The task is to find the share of Cd replaced by Mg at which Cd3Hg2Te3S2 (Cm) has a formation energy of −0.42 eV/atom. A deviation of 0.03 eV/atom is allowed. Each run uses LDA in the unnamed code. Settings in between cannot be run. The allowed settings are 0, 33.3, 66.7 and 100 %.

We start at 100 %. The result is −0.69 eV/atom.

The first run used the setting at one end of the range, and its result was too low. Only settings on one side of it are left. The next run uses 33.3 %. It gives −0.48 eV/atom.

Draw a straight line through the last two results. It meets the target near 14 %. The closest setting we can use is 0 %, which gives −0.34 eV/atom.

Here the target of −0.42 eV/atom lies between two neighbouring settings, 0 % and 33.3 %. Neither of their results is within the tolerance. Of the two, 33.3 % comes closest, at −0.48 eV/atom. Interpolating linearly, the target would be met at about 19 %.